Calculations with PBE in ABINIT 10.8.3 are made for one candidate at a time, to find which of 10 crystals of space group P2/m has a band gap of 0.8 eV within 0.1 eV. Prior to these calculations, the structures had been relaxed with PBEsol. Each candidate is listed below with its mean atomic mass, known in advance.

| candidate | mean atomic mass (u) |
|---|---|
| ScAlCu2O4 | 33 |
| LiScNbS4 | 39 |
| Nb3W | 116 |
| BaSrSi4 | 56 |
| ScInN2 | 47 |
| YSc2AlN4 | 33 |
| Ti2SiGe | 49 |
| AlGaCu2O4 | 36 |
| YSc2InN4 | 44 |
| AlInCu2O4 | 42 |

Earlier results for crystals of space group P2/m indicate that a higher mean atomic mass mostly comes with a smaller band gap, and the candidates are chosen with this in mind.

A band gap of 1.0 eV is obtained for the first candidate, AlInCu2O4. As the value is too high, Ti2SiGe is calculated next, its mean atomic mass being higher at 49 u. The result is 0.0 eV. A mean atomic mass of about 43 u is estimated for the target by a straight line through the last two points. YSc2InN4, with 44 u, comes nearest and yields 0.8 eV. The target value of 0.8 eV is reached with this crystal, after three runs in total.